# Search over pressure for a target density in SnPbSb2 (R3m)

Goal: find the pressure at which the density of SnPbSb2 (R3m) reaches 5.85 g/cm³, within 0.03 g/cm³. Calculations with PET-MAD-S 1.6+D3(BJ) in UPET are used to answer this. We can run at 0, 1, 2 and 3 GPa, with nothing in between.

First run at 3 GPa: 6.52 g/cm³. With the value too high and the fact that pressure raises the density, 1 GPa is the next setting to run. It yields 6.13 g/cm³. From the last two runs, a linear estimate gives roughly -0.4 GPa. The closest setting that can be run is 0 GPa, and it yields 5.87 g/cm³. That is within tolerance, so the search stops here.